We search 9 sheets that contain indium for a band gap of 0.47 eV, within 0.05 eV, calculating one candidate at a time with PBEsol in CP2K 2026.2. Previous calculations supply the mean nearest-neighbour distance for all candidates, which the table shows.

```
candidate      mean nearest-neighbour distance (Å)
ScInSb6Te4Se8                                2.832
AlInTeSe                                     2.582
AlIn5Te3Se3                                  2.670
In2Sb2TeSe5                                  2.795
InSbTe3                                      2.981
NbInBr2N2                                    2.271
Al5InTe3Se3                                  2.552
GaInSe2                                      2.567
GaInTe2S                                     2.738
```

Earlier results on sheets that contain indium point to a trend: where the mean nearest-neighbour distance is larger, the band gap is mostly smaller. This trend guides the choice.

First we calculate InSbTe3, which gives a band gap of 0.24 eV.

The result falls short, so we pick ScInSb6Te4Se8, whose mean nearest-neighbour distance is smaller at 2.832 Å. We obtain 0.41 eV.

The last two results, on a straight line, place the target at a mean nearest-neighbour distance near 2.779 Å. In2Sb2TeSe5 lies closest with 2.795 Å and gives 0.60 eV.

With a target of 0.47 eV, the results and the search rule bound the mean nearest-neighbour distance below by 2.795 Å and above by 2.832 Å. No untried candidate lies within these bounds, so the search stops after three runs without a result. The closest result is that of ScInSb6Te4Se8, 0.41 eV.